The task is to find which of 12 crystals of the CdI2 type has a Young's modulus of 144.45 GPa, to within 2.00 GPa. Calculations with optB88-vdW in CP2K 2026.2 give the Young's modulus of one candidate at a time.

For each candidate, earlier calculations already provide the mean nearest-neighbour distance. The following table summarises these values.

```
candidate,mean nearest-neighbour distance (Å)
LiAu2,2.6963
SiO2,1.8069
SnSe2,2.7823
SnS2,2.6293
RuSe2,2.5211
HfTe2,2.9070
SiSe2,2.5056
TiSe2,2.5712
HfS2,2.5402
PtS2,2.4199
ZrSe2,2.7153
SiS2,2.3300
```

Earlier results indicate that, within crystals of the CdI2 type, the Young's modulus is mostly lower where the mean nearest-neighbour distance is larger. This trend guides the selection. First in line is PtS2, with a calculated Young's modulus of 92.60 GPa. That is too low, so the next candidate has a smaller mean nearest-neighbour distance: SiO2, at 1.8069 Å. It gives 144.19 GPa. The result for SiO2, 144.19 GPa, meets the target, so the search stops after two runs.